The aim here is to find the strain along [0001] under uniaxial stress at which the band gap of Ga2AsP (R3m) equals 0.718 eV to within 0.010 eV. The calculations use PBE as implemented in Quantum ESPRESSO 7.5. Calculations are available only at 0, +0.8, +1.6 and +2.4 %.

A first calculation at +0.8 % yields 0.662 eV. A value below the target after one run leaves the direction open, so the next run is placed at +2.4 %. The result is 0.521 eV. A straight line through the last two runs reaches the target at about +0.16 %. The nearest available setting is 0 %, which gives 0.722 eV. The result is close enough to 0.718 eV to lie within the tolerance, so the search stops here.